**Finding the strain along [0001] under uniaxial stress that gives Be3Cd3SeS5 (P3m1) a chosen minimum direct gap**

The aim is to find the strain along [0001] under uniaxial stress at which Be3Cd3SeS5 (P3m1) has a minimum direct gap of 1.951 eV, to within 0.020 eV. Each trial setting is calculated with r2SCAN using VASP 6.6.1. Runs are available at -1, 0, +1 and +2 % and at no other settings.

A first calculation at 0 % returns 2.134 eV. That is above the target. To learn which way to go we need a second point, and at +1 % the result is 2.021 eV. At +2 %, the available setting closest to the linear estimate of +1.6 % from the last two runs, the result is 1.897 eV. We therefore have to stop without a setting that meets the target. The results for +1 % and +2 % bracket the target of 1.951 eV, but both miss the tolerance. +2 % comes closest, giving 1.897 eV. A straight line between the two results crosses the target at about +1.6 %.